Among 11 crystals of space group P4/mmm, one with a formation energy of −2.292 eV/atom, within 0.090 eV/atom, is sought. Each candidate gets a separate MACE-MPA-0 calculation in MACE 0.3.16.

Earlier calculations give the mean nearest-neighbour distance of each candidate:

```
candidate,mean nearest-neighbour distance (Å)
Y8Te3SO8,2.469
Ba2Ca2CdPd3O8,2.179
CaMgNb2P4,2.607
Sr2RuBiO6,2.193
Ge2TeSe,2.918
Ti3W,2.747
SrCaGe2O6,2.067
SrCuO2,2.140
NbIr,2.824
Ta2CoRu,2.681
ScTi2AlO6,2.010
```

Within crystals of space group P4/mmm, earlier results indicate that the formation energy is mostly higher where the mean nearest-neighbour distance is larger. This guides which candidate comes next.

First calculated is NbIr: −0.511 eV/atom. Above the target. Next is Sr2RuBiO6, whose mean nearest-neighbour distance is smaller at 2.193 Å, giving −1.833 eV/atom. The value exceeds the target, which points to a smaller mean nearest-neighbour distance. ScTi2AlO6, with 2.010 Å, gives −2.254 eV/atom. This crystal is the one sought, and the search ends.